### Setting the band gap of CrBr3 (single layer) by share of Br replaced by Cl

Calculations with PBE+rVV10L+U in VASP were run to find the share of Br replaced by Cl that brings the band gap of CrBr3 (single layer) to 2.284 eV, within 0.030 eV. All calculations use structures relaxed beforehand with PBEsol. Only the following settings are available for the runs: 0, 33.3, 50, 83.3 and 100 %.

The first run, at 83.3 %, gives 2.543 eV. With the value above the target and only one run so far, a second run at 33.3 % is needed. It yields 2.301 eV. Since the result falls within the tolerance of the target, the search ends.